# Finding the right biaxial strain in the (001) plane for a target strain normal to the plane of ZnTe (zinc blende)

Using PBE in VASP, we search for the biaxial strain in the (001) plane that gives ZnTe (zinc blende) a strain normal to the plane of -0.56 %, within a tolerance of 0.10 %. Keep in mind that the runs are limited to -1, -0.5, +0.5 and +1 %.

We start at +1 % and get -1.07 %. The current value is too low. From physics, a crystal that is stretched in a plane usually gets thinner across it, so the search moves on to +0.5 %. The result is -0.53 %. This is within the tolerance, and no further runs are needed.